# Finding the pressure that gives NiSi2 (fluorite) a set mean nearest-neighbour distance

The task: find the pressure that gives NiSi2 (fluorite) a mean nearest-neighbour distance of 2.317 Å, within 0.002 Å. We calculate with PET-OMAD-S in UPET. Only a fixed set of settings is available: 0, 2, 4, 6 and 8 GPa.

Run one uses 0 GPa and yields 2.336 Å.
Our current result is too high. Because pressure usually brings the atoms closer together, we choose 4 GPa next. That run gives 2.317 Å.
This is close enough. We end the search here.